The aim is a crystal with a density of states near the Fermi level of 0.329 states/eV per atom, within 0.020 states/eV per atom, chosen from 13 crystals of space group I4mm. Candidates are calculated one by one with AM05 in SIESTA.

Each candidate comes with a known mean atomic mass, given in this table.

```
candidate,mean atomic mass (u)
LaGa3Pt,108.63
BaGa3Pt,108.32
LaAl3Ag,65.55
SrGa3Pt,98.37
LaAl3Cu,56.68
WSiGe,94.85
Ba4BiSb,146.68
HfCuPbO4,73.32
HfWSi,130.14
BaHfCuO4,63.34
MgGa3Pt,85.71
HfWS5,74.66
HfWSe5,108.17
```

Earlier results for crystals of space group I4mm show that those with a higher mean atomic mass mostly have a higher density of states near the Fermi level. I use this to guide my choice. To begin, I calculate BaGa3Pt and obtain a density of states near the Fermi level of 0.474 states/eV per atom. Too high, then. I move to MgGa3Pt, whose mean atomic mass is lower at 85.71 u, and get 0.330 states/eV per atom. That meets the target 0.329 states/eV per atom within the tolerance, so the search ends with this crystal.